# Search over pressure for a set lattice parameter c in CdPbSeS (R3m)

For CdPbSeS (R3m), the pressure is varied until the lattice parameter c comes within 0.02 Å of 19.73 Å. All runs use PBEsol in VASP. The choice of setting is limited to 0, 1, 2 and 4 GPa.

The first calculation is done at 0 GPa. It gives 19.92 Å. The last result was too high. The choice of the next setting follows from the fact that pressure usually shortens the lattice parameters. That setting is 1 GPa. It yields 19.82 Å. A straight line through the last two runs reaches the target at about 1.9 GPa. The nearest available setting is 2 GPa. It gives 19.72 Å. The result meets the target within the tolerance. No further runs are needed.

Each run from the text above appears in the following table. Rows follow the order of the runs.

```
pressure (GPa)	c (Å)
0	19.92
1	19.82
2	19.72
```